The task is to find the share of Zr replaced by Nb at which ZrB2 (P6/mmm) has a shear modulus of 195.8 GPa, to within 0.9 GPa. The calculations use PET-OMAD-S in UPET 0.3.1. The available settings are 0, 33.3, 66.7 and 100 %, and no others can be used for a run.

We start at 33.3 % and obtain 199.5 GPa.
The value is above the target, but one run does not show the direction. So we try 100 %, which gives 184.1 GPa.
The runs at 33.3 % and 100 % enclose the target. The next one, at 66.7 %, gives 195.4 GPa.
Since this lies within the tolerance, we stop here.